**The biaxial strain in the (010) plane required for a given volume per atom of Ti3MoSi4 (Pmmm)**

The question considered here is at which biaxial strain in the (010) plane the volume per atom of Ti3MoSi4 (Pmmm) reaches 13.89 Å³, to within 0.01 Å³. It is answered by calculations with PBEsol in VASP 6.6.1. The available settings are restricted to -2.25, -1.5, -0.75 and 0 %, and no intermediate values can be computed.

The search begins at 0 %, where the value obtained is 14.12 Å³. The value obtained so far is too high. Since stretching a crystal usually gives it more volume, the next run is made at -0.75 %, which gives 14.03 Å³.

Drawing a straight line through the two most recent results, one expects the target at roughly -1.92 %. At -2.25 %, the nearest setting to this, the value is 13.89 Å³. This value lies within the tolerance, so no further runs are needed.